Calculations with LDA in VASP 6.6.1 seek the strain along [1-100] under uniaxial stress at which the mean nearest-neighbour distance of TiNbAlC (P-3m1) equals 2.2988 Å, within 0.0001 Å. Calculations are available only at -1.2, 0, +1.2 and +2.4 %.

At -1.2 %, the first result is 2.2893 Å.

The result so far was too low. Since stretching a crystal usually moves its atoms apart, the next run used +1.2 %. It gave 2.2990 Å.

The target lies between the results at -1.2 % and +1.2 %. The next run is at 0 %, between the two. It gives 2.2984 Å.

Between the neighbouring settings 0 % and +1.2 %, the result crosses the target of 2.2988 Å. Both results remain outside the tolerance. Of the two, +1.2 % comes closest, with 2.2990 Å. By a straight line, the target would be reached at about +0.8 %.